# Adjustment of biaxial strain in the (11-20) plane to reach the required volume per atom of SiGe2Pb (P3m1)

The objective was a volume per atom of 27.01 Å³ (tolerance 0.07 Å³) for SiGe2Pb (P3m1), adjusted through the biaxial strain in the (11-20) plane. Runs were done in CP2K with PBE. No runs could be made outside the settings -3, -2, -1 and 0 %.

A first calculation at −2 % returned 26.82 Å³. Because stretching a crystal usually gives it more volume, and because the value so far was too low, the search continued with 0 %. This run gave 27.51 Å³. A linear estimate from the last two results put the target at about −1.4 %. The run was made at −1 %, the closest setting, and gave 27.16 Å³. Although 27.01 Å³ fell between the results for −2 % and −1 %, neither was within the tolerance, and these two settings were adjacent. The closest run was −1 %, which gave 27.16 Å³. By linear interpolation, the target corresponded to about −1.4 %.